Our target is a lattice parameter a of 10.807 Å for CsRbSnBr6 (F-43m), with a tolerance of 0.020 Å. The setting we vary is the share of Br replaced by Cl, and each run uses SevenNet-0 in SevenNet. The available settings are 0, 33.3, 66.7, 83.3 and 100 %. Calculations at any other setting cannot be requested.

Our first setting is 0 %. The result is 11.095 Å. With the first result too high and the first setting already at the edge of the range, there is only one direction left to search. Running 66.7 % next gives 10.803 Å. Since this is close enough to 10.807 Å, within the tolerance, no further runs are needed. The search took two runs in total. Exactly 10.807 Å would correspond to about 65.8 %, interpolated between the runs.